Finding the pressure that gives HgCdTe2 (P-4m2) the wanted mean nearest-neighbour distance

We want the pressure at which HgCdTe2 (P-4m2) has a mean nearest-neighbour distance of 2.7546 Å, within 0.0040 Å. The calculations for this are done with PBEsol in VASP. For this question, the runs are limited to 0, 1, 2, 3 and 4 GPa. Other settings cannot be computed here.

We start at 0 GPa and get 2.8150 Å. The value so far is too high. Since pressure usually brings the atoms closer together, the next run uses 2 GPa, and it gives 2.7744 Å. A linear estimate based on the last two runs points to about 3.0 GPa. At 3 GPa, the nearest available setting, the result is 2.7567 Å. We have hit the target of 2.7546 Å closely enough, so no more runs are needed. In total the search took three runs.

The runs described so far are gathered in the table below, from first to last.

```
pressure (GPa)  mean nearest-neighbour distance (Å)
0                                            2.8150
2                                            2.7744
3                                            2.7567
```